### Picking one of the crystals that contain sulfur by its density

This search covers 10 crystals that contain sulfur. The target is a density of 2.0 g/cm³, within 0.1 g/cm³. We run PBE+D3 in SIESTA for one candidate at a time. The table below lists the known mean atomic mass of each candidate.

| candidate | structure | mean atomic mass (u) |
|---|---|---|
| Ga7InSe4S4 | Cm | 65.44 |
| Zn3CdTe2S2 | Cmm2 | 78.48 |
| SiS2 | P2_1/c | 30.74 |
| MgS | zinc blende | 28.18 |
| Na3PS4 | P-42_1c | 28.52 |
| Al4TeSe2S | P3m1 | 53.19 |
| Al8Te3Se3S2 | Pm | 56.23 |
| Al2S3 | R-3c | 30.03 |
| CdS | wurtzite | 72.23 |
| In3Sb3SeS8 | Cm | 69.68 |

We use a trend from earlier results. In crystals that contain sulfur, a higher mean atomic mass usually comes with a higher density. Candidate 1 is CdS. We get a density of 4.7 g/cm³. The result is too high. Next comes a crystal with a lower mean atomic mass. We take Na3PS4 (28.52 u) and get 2.3 g/cm³. The value is above the target. So the next crystal should have a lower mean atomic mass. MgS has 28.18 u, and it gives 2.0 g/cm³. This value is close enough to 2.0 g/cm³. We have found our crystal.